Runs in VASP with PBE are used to find the share of Cl replaced by I at which the formation energy of Rb2HfCl6 (Fm-3m) comes to -1.3240 eV/atom, to within 0.0300 eV/atom. Runs are possible only at 0, 33.3, 50, 83.3 and 100 %.

The first run, at 33.3 %, gives -1.7898 eV/atom. Too low. The direction is not yet known, so a second run is made at 83.3 %. It gives -1.4502 eV/atom.

Right direction, too short a step. At 100 %, further on, the value is -1.3402 eV/atom. That meets the target of -1.3240 eV/atom within the tolerance, so no further runs are needed.